Among 16 crystals that contain vanadium, a crystal is sought whose formation energy equals -3.001 eV/atom to within 0.100 eV/atom. Candidates are calculated one after the other with PBEsol in VASP 6.6.1.

The mean atomic mass of each candidate is already known and is listed below.

```
candidate   structure  mean atomic mass (u)
Hf2VC3          P-3m1                 73.99
CaNbVO6            Cm                 31.10
Ti5VO10          Amm2                 28.14
ZrVO4          Pmc2_1                 34.36
Nb4VN5           I4/m                 49.26
V4Co4N           Imm2                 50.39
HfVRuN3          I4mm                 62.09
TaNb4VC2N4         Cm                 56.96
Ta3Nb4VC4        P3m1                 84.45
VMn2         P6_3/mmc                 53.61
Nb3V2CN4         Immm                 44.86
EuVO4        I4_1/amd                 44.48
NbV2RuO8           Cm                 35.32
TaNbVN3          Amm2                 61.14
VCoSi            Pnma                 45.99
ZrVSi2         P4/mmm                 49.58
```

The choice is guided by earlier results for crystals that contain vanadium, in which those with a higher mean atomic mass mostly also have a higher formation energy.

Starting with Ta3Nb4VC4, the calculation gives a formation energy of -0.569 eV/atom. Since the value is too high, a candidate with a lower mean atomic mass follows, namely Nb4VN5 with 49.26 u. The calculation gives -1.202 eV/atom. As the value exceeds the target, the next candidate is chosen with a lower mean atomic mass. This is Ti5VO10 (28.14 u), which yields -2.957 eV/atom. This crystal is therefore the one sought, and the search ends.